### Searching crystals of three elements for a chosen maximum zone-centre phonon frequency without LO shift

Among 11 crystals of three elements, we look for one with a maximum zone-centre phonon frequency without LO shift of 671.41 cm⁻¹, within 20.00 cm⁻¹. The maximum zone-centre phonon frequency without LO shift is calculated with PBEsol using the unnamed plane-wave code, for one candidate after another. We begin with what is already known. Earlier calculations provide the bulk modulus for every candidate, and these values are collected here.

| candidate | bulk modulus (GPa) |
|---|---|
| ZrTaN2 (P-6m2) | 309.33 |
| TiAl2Pt (P3m1) | 133.54 |
| CdSnAs2 (I-42d) | 54.79 |
| Ti2InB (P6_3/mmc) | 112.80 |
| W2SiC (Pmm2) | 263.23 |
| La2CuAg (P4/mmm) | 58.12 |
| RuOsB4 (Pmm2) | 317.06 |
| SrZnAu5 (I-4m2) | 112.88 |
| Ga3InN4 (I4/mmm) | 211.21 |
| Lu4Bi3P (Pm-3m) | 68.45 |
| TiMoN (P3m1) | 246.85 |

Among crystals of three elements, earlier results show a general pattern: where the bulk modulus is higher, the maximum zone-centre phonon frequency without LO shift is mostly higher as well. This helps guide the search.

The search starts with Ga3InN4, which gives 601.01 cm⁻¹. As the value falls short of the target, a crystal with a higher bulk modulus is chosen next. This is TiMoN, at 246.85 GPa, and the result is 600.77 cm⁻¹. TiMoN does not behave as the rule of thumb predicts, since its result moved away from the target. So other factors besides the bulk modulus play a part, and the search continues. As the value falls short of the target, a crystal with a higher bulk modulus is chosen next. This is W2SiC, at 263.23 GPa, and the result is 651.03 cm⁻¹. That is too low, so the next candidate should have a higher bulk modulus: ZrTaN2, at 309.33 GPa. It gives 662.54 cm⁻¹. That is close enough to 671.41 cm⁻¹, and the search ends with this crystal.